Selecting from crystals of three elements by minimum direct gap

Among 9 crystals of three elements, we look for a minimum direct gap of 3.160 eV, allowing a tolerance of 0.100 eV. The minimum direct gap is computed with PBE0@PBE in GPAW, one candidate at a time. The calculations start from structures that had been relaxed with PBEsol.

As a guide, the known values of the mean atomic mass are listed below for each candidate.

| candidate | structure | mean atomic mass (u) |
|---|---|---|
| AlGaO3 | R3c | 28.9 |
| CaZnF4 | Cmmm | 30.2 |
| NaBiTe2 | R-3m | 121.8 |
| ZnCd3S4 | Cm | 66.4 |
| NaHSe | Pbcm | 34.3 |
| Cs3TaO8 | I-42m | 59.0 |
| Si2GeN4 | Pm | 26.4 |
| Zr2GeO6 | Immm | 39.0 |
| Ca4Te3Se | Pm-3m | 77.8 |

The choice of the next candidate follows a tendency seen in earlier results for crystals of three elements, where a higher mean atomic mass mostly goes with a smaller minimum direct gap.

The search begins with Si2GeN4. Its minimum direct gap is 6.130 eV. The result lies above the target. Moving to a higher mean atomic mass, we calculate Ca4Te3Se (mean atomic mass 77.8 u) and find 3.126 eV. No further crystals need to be examined, since this one meets the target within the tolerance.